Search over strain along [1-100] under uniaxial stress for a chosen minimum direct gap of WMoS4 (P-6m2)

The target was a minimum direct gap of 1.604 eV for WMoS4 (P-6m2), within 0.009 eV, reached by varying the strain along [1-100] under uniaxial stress. The calculations used LDA in SIESTA 5.4.2. The geometries came from an earlier relaxation with PBE+D3(BJ). Runs were possible only at -2, -1, 0, +1 and +2 %.

A first calculation at 0 % returned 1.562 eV. One run below the target left the direction open, so the next was made at +2 %. It gave 1.472 eV. A straight line through the two latest runs gave about -0.9 % for the target, so the next run was at -1 %, the closest available. It gave 1.607 eV. That met the target of 1.604 eV within the tolerance, which closed the search.